Which crystal has a band gap of 5.461 eV, within 0.200 eV? There are 12 crystals that contain aluminium to choose from. We calculate the band gap for one at a time, with HSE06@PBE in GPAW 26.7.0. Before these calculations, the structures had been relaxed with PBE.

The mean atomic mass is known in advance for each crystal. Here are the values.

```
candidate           mean atomic mass (u)
YAlSi2O7 (C2/m)                       26
Al6Sb3AsP2 (P31m)                     55
AlGaO3 (C2/m)                         29
AlGa3As3P (Cm)                        61
Al2SbAs (P3m1)                        63
Al2GaAs2P (Imm2)                      51
Al2In2SbAsP2 (Pm)                     68
GaAlSb2 (P3m1)                        85
YAlO3 (I4/mcm)                        33
AlPO4 (I-4)                           20
Al2Ga4Sb2AsP3 (Cm)                    62
Al2WSnO8 (Cm)                         40
```

To choose, we look at earlier results for crystals that contain aluminium. There, a smaller band gap mostly goes with a higher mean atomic mass. We start with Al2GaAs2P. The result is 2.158 eV. This is too low. So we pick a crystal with a lower mean atomic mass: YAlSi2O7, with 26 u. It gives 6.380 eV. Too high. We move to a higher mean atomic mass and choose YAlO3 (33 u). This gives 5.502 eV. The calculation for YAlO3 gives 5.502 eV, within the tolerance. The answer is YAlO3, found after three runs.